We look for the pressure at which YCd4SbO4 (P4/mmm) has a mean nearest-neighbour distance of 2.326 Å, within 0.002 Å, and run PBE calculations in the unnamed code to find it. We pick the answer from 0, 2.5, 5 and 7.5 GPa, because those are the only settings we can run.

We begin with 0 GPa, which gives 2.341 Å. With the value too high, we turn to 5 GPa, because pressure usually brings the atoms closer together. This run gives 2.311 Å.

From the last two runs, a linear estimate gives about 2.5 GPa. The nearest setting we can use is 2.5 GPa, and it gives 2.326 Å. The result falls within the tolerance, and we stop after three runs.